The question here is which of 9 crystals that contain yttrium has a longitudinal speed of sound of 4.728 km/s, within 0.100 km/s. The longitudinal speed of sound is calculated with PET-MAD-S 1.6 in UPET 0.3.1, one candidate at a time. The table below lists the mean nearest-neighbour distance of each candidate, taken from earlier calculations.

```
candidate           mean nearest-neighbour distance (Å)
YSc2InAs4 (I4/mmm)                                 2.82
YMg2 (P6/mmm)                                      3.13
Y2InN3 (Immm)                                      2.39
Y3ScP4 (Pm-3m)                                     2.80
Y2GaBP4 (Pm)                                       2.28
Y2Sc2InN5 (Immm)                                   2.30
LaYSb2 (P4/mmm)                                    3.19
YScAlN3 (C2/c)                                     2.13
LuYCl6 (Fm-3m)                                     2.60
```

For crystals that contain yttrium, earlier results suggest that a larger mean nearest-neighbour distance usually comes with a lower longitudinal speed of sound, and the search follows this. The first candidate is Y2InN3, whose longitudinal speed of sound comes out at 6.739 km/s. The value is too high, which points to a larger mean nearest-neighbour distance. The next choice, YSc2InAs4 at 2.82 Å, yields 4.857 km/s. The result lies above the target, so the search moves to a larger mean nearest-neighbour distance. YMg2, at 3.13 Å, gives 4.743 km/s. That matches the target of 4.728 km/s, so this crystal is the one sought.